This section searches 10 films with (001) faces for an electron affinity of 3.47 eV, within 0.20 eV. Calculations are done individually with Quantum ESPRESSO 7.5, using PBE. The calculations were performed on structures previously relaxed with PBEsol. Values of band gap for each candidate, from earlier calculations, are listed below.

```
candidate     crystal structure                    film  band gap (eV)
GeO2(001)                rutile                   7.2 Å           0.63
Al2SiO5(001)               Cmcm                  13.6 Å           4.98
SnO2(001)                     –   8 Å, O at the surface           0.76
TaNO(001)                P2_1/c                   7.7 Å           1.91
Sn3S2O4(001)                  –   8 Å, S at the surface           0.86
BaH2(001)                  Pnma                  11.6 Å           2.58
ZrO2(001)                rutile                   4.8 Å           2.56
TaAlO4(001)                C2/m                  12.3 Å           3.93
Ta2ZnO6(001)                 C2                  11.7 Å           3.90
SrH2(001)                     –  14 Å, H at the surface           2.99
```

For films with (001) faces, earlier results indicate that a larger band gap mostly goes with a smaller electron affinity. The next candidate is chosen on this basis.

The search starts with GeO2(001), which gives 6.36 eV.

Too high. Moving to a larger band gap, the next run is BaH2(001) (band gap 2.58 eV), with a result of 1.09 eV.

Fitting a straight line to the last two points, the target corresponds to a band gap near 1.70 eV. TaNO(001), at 1.91 eV, is the nearest candidate left and yields 4.99 eV.

From a straight line through the two most recent results, the target lies at a band gap of about 2.17 eV. The next run is therefore ZrO2(001) (band gap 2.56 eV), giving 2.10 eV.

The search ends without a match. Based on the results so far and the selection rule, the wanted crystal should have a band gap between 1.91 eV and 2.56 eV, but none of the remaining candidates falls in that range. The closest result was that of ZrO2(001), at 2.10 eV.